On the biaxial strain in the (0001) plane needed for a given density in NaS (P6_3/mmc)

At which biaxial strain in the (0001) plane does the density of NaS (P6_3/mmc) reach 1.981 g/cm³, within 0.004 g/cm³? Calculations with PBE in SIESTA 5.4.2 answer this. Runs could be performed at 0, +1, +2 and +3 % and at no other settings.

The search begins at 0 %, which gives 2.010 g/cm³. The value so far was too high. Since stretching a crystal usually lowers its density, the next run moved to +1 %, which gave 1.979 g/cm³. That result is within the tolerance, and no further runs were needed. For exactly 1.981 g/cm³, interpolation between the runs suggests about +0.94 %.